Suppose we need the volume per atom of Zr2HfTiO8 (P-4m2) to be 10.495 Å³, within 0.080 Å³. We find the pressure that achieves this by calculating with PBE in the unnamed plane-wave code at one setting after another. Runs were not possible at arbitrary settings. We could use 0, 4, 8 and 16 GPa and no others.

The first run, at 0 GPa, gives 11.173 Å³. The result so far is too high. Since pressure lowers the volume per atom, the next setting should lie on the side that corrects this, so we ran 8 GPa, which gave 10.678 Å³.

We are closer but not there yet. Continuing in the same direction to 16 GPa, we find 10.301 Å³. We were not able to reach the target within the tolerance. It lies between the results for 8 GPa and 16 GPa, two neighbouring settings, and no setting exists between them. The best we can report is 8 GPa, with 10.678 Å³. A linear estimate places the target of 10.495 Å³ at about 11.9 GPa.